We now ask which of 13 crystals of space group P6/mmm has a maximum zone-centre phonon frequency without LO shift of 617.7 cm⁻¹, within 30.0 cm⁻¹. The maximum zone-centre phonon frequency without LO shift is calculated with PBEsol in VASP, one candidate at a time. From earlier calculations, the bulk modulus of each candidate is already known. The values are listed below.

| candidate | bulk modulus (GPa) |
|---|---|
| YB2 | 173 |
| YCu5 | 126 |
| SrGa2 | 47 |
| NiSn | 127 |
| TiB2 | 266 |
| CrB2 | 252 |
| BaGa2 | 41 |
| WB2 | 341 |
| HfB2 | 266 |
| ZrB2 | 251 |
| LaH2F | 60 |
| YGa2 | 81 |
| LiCu2 | 87 |

For crystals of space group P6/mmm, earlier results suggest a simple trend: the bulk modulus and the maximum zone-centre phonon frequency without LO shift tend to rise together, so a higher bulk modulus mostly means a higher maximum zone-centre phonon frequency without LO shift. We let this trend guide the search.

Our starting candidate is ZrB2. Its maximum zone-centre phonon frequency without LO shift turns out to be 789.2 cm⁻¹.

That lies above the target, so we look for a lower bulk modulus. The choice is YB2, whose bulk modulus is 173 GPa, and the result is 624.3 cm⁻¹.

That matches the target of 617.7 cm⁻¹, so this is the crystal we wanted, and the search is complete after two runs.